# Finding the biaxial strain in the (0001) plane that gives AlGaO3 (R3m) the elastic constant C13 I want

Which biaxial strain in the (0001) plane brings the elastic constant C13 of AlGaO3 (R3m) to 64.9 GPa, within 2.0 GPa, can be answered with PBE+D3(BJ) calculations in Quantum ESPRESSO, and that is what was done here. The choice is restricted to -1, -0.5, 0, +0.5 and +1 %, since those are the only settings at which runs can be made.

The first run, at 0 %, gives 79.6 GPa. That is too high, and since a single run does not show which way to go, a second run was made at +1 %, giving 106.6 GPa. Drawing a straight line through the two most recent points puts the target near −0.54 %, so the next run is at −0.5 %, the closest setting available, and it yields 71.0 GPa. The direction was right, but the step was too small. Going further, to −1 %, yields 64.8 GPa. The result is within the tolerance, which ends the search after four runs.